This search looks for the biaxial strain in the (0001) plane at which the mean nearest-neighbour distance of Ba3Ta2CdO9 (P-3m1) comes to 2.206 Å, within 0.001 Å, using PBE in VASP. The search is limited to the settings -0.75, 0, +0.75 and +1.5 %.

The first run, at 0 %, gives 2.200 Å. The value so far is too low. Since stretching a crystal usually moves its atoms apart, the search moves to +0.75 %, which gives 2.206 Å. The result matches the target of 2.206 Å within the tolerance, and the search stops after two runs.